## Share of Hf replaced by Zr required for a given density of Hf3Ti3Al2Ni (Amm2)

At which share of Hf replaced by Zr does the density of Hf3Ti3Al2Ni (Amm2) come to 5.461 g/cm³, within 0.100 g/cm³? Calculations with PBEsol, performed in VASP 6.6.1, are used to answer this. Calculations are available only at the following settings: 0, 33.3, 66.7 and 100 %.

The starting point is 66.7 %. The result there is 6.448 g/cm³. The value is too high, and one run alone does not indicate the direction of change. A second run at 33.3 % gives 7.408 g/cm³. The last step went in the wrong direction, so the next run is made at 100 %, on the other side. It gives 5.499 g/cm³. This satisfies the tolerance, and the search is concluded.